## Among crystals of four elements, one crystal with the wanted mean nearest-neighbour distance

The aim is to find, among 11 crystals of four elements, one with a mean nearest-neighbour distance of 2.289 Å within 0.020 Å. Candidates are calculated one at a time with r2SCAN in the unnamed code. The mean atomic mass is already known for each candidate and is listed below.

| candidate | mean atomic mass (u) |
|---|---|
| CaMnPF (P4/nmm) | 36.2 |
| LaBi2ClO4 (P4/mmm) | 82.0 |
| Y2ScAlN4 (R3m) | 38.2 |
| TiTaVC2 (R3m) | 60.8 |
| Y2ScGaN4 (R3m) | 43.6 |
| KTi2BiO6 (Fm-3m) | 44.0 |
| SrCdSn2P4 (I-4) | 70.2 |
| AlGa3AsN3 (Cm) | 44.1 |
| Ni4AgSn2Sb (I4/mmm) | 87.7 |
| TaNbP2O10 (P4mm) | 35.4 |
| Mg2ZnSe2S (I-4m2) | 50.7 |

The choice is guided by earlier results for crystals of four elements: in these, a higher mean atomic mass mostly accompanies a larger mean nearest-neighbour distance.

1. Starting with Mg2ZnSe2S, the result is 2.466 Å.
2. As the value is above the target, Y2ScAlN4 is tried next, having a lower mean atomic mass (38.2 u). It yields 2.281 Å.

This lies within the tolerance of the target, and the crystal is the one looked for. The search ends after two runs.